Target: mean nearest-neighbour distance of Ge4Te3Se (C2/m) equal to 2.862 Å ± 0.005 Å, varying the pressure. Method: PBEsol, run in GPAW 26.7.0. Only the settings 0, 2, 4 and 8 GPa can be computed.

The first run, at 4 GPa, gives 2.807 Å. Present result: too low. Relevant relation: pressure usually brings the atoms closer together. Next setting: 0 GPa. Result at 0 GPa: 2.865 Å. The deviation from 2.862 Å is within the tolerance. The search is complete after two runs.